Finding the strain along [001] under uniaxial stress that gives ZnS (zinc blende) a set uniaxial stress

We calculate the uniaxial stress of ZnS (zinc blende) with PBEsol+U+D3(BJ)-ATM in the unnamed code at several values of the strain along [001] under uniaxial stress until it equals -1.076 GPa within 0.100 GPa. The search is restricted to the settings -2, -1, +1 and +2 %.

The first run, at +1 %, gives 0.582 GPa. So far the value is too high, and more stretching needs more tensile stress. This points to -1 %, giving -0.550 GPa. A linear estimate puts the target at about -1.9 %, so -2 % is next and gives -1.072 GPa. The result is close enough to -1.076 GPa, so the search is complete after three runs.